# Which of the crystals of three elements reaches the wanted minimum direct gap

The aim here is to find which of 12 crystals of three elements has a minimum direct gap of 3.699 eV within 0.100 eV, calculating the minimum direct gap with HSE06 in VASP 6.6.1 for one candidate at a time. The calculations start from structures that had already been relaxed with rev-vdW-DF2.

The candidates are listed below together with their mean atomic mass, known in advance.

| candidate | structure | mean atomic mass (u) |
|---|---|---|
| Pb4Se3S | Pmm2 | 137.2 |
| ZrSn3S8 | Pm | 58.7 |
| CdSn3O4 | P4mm | 66.6 |
| TlAuI4 | P2_1/c | 151.5 |
| CdH2O2 | P-3m1 | 29.3 |
| InB2N3 | P6_3/mcm | 29.7 |
| PbBi2Se4 | R-3m | 134.4 |
| Sn5Se7S3 | P3m1 | 82.8 |
| AlBN2 | Cmm2 | 16.5 |
| InBN2 | P3m1 | 38.4 |
| ZnSnO2 | C2/m | 54.0 |
| Mo2Te3S | P3m1 | 101.1 |

For crystals of three elements, previous results indicate that the minimum direct gap is mostly smaller when the mean atomic mass is higher, and the search made use of this. Starting with PbBi2Se4, the calculation yields 0.794 eV. Being too low, the result leads to CdH2O2, a candidate with a lower mean atomic mass of 29.3 u. Its calculation gives 3.730 eV. The value is close enough to 3.699 eV to identify this crystal as the one sought, after two runs.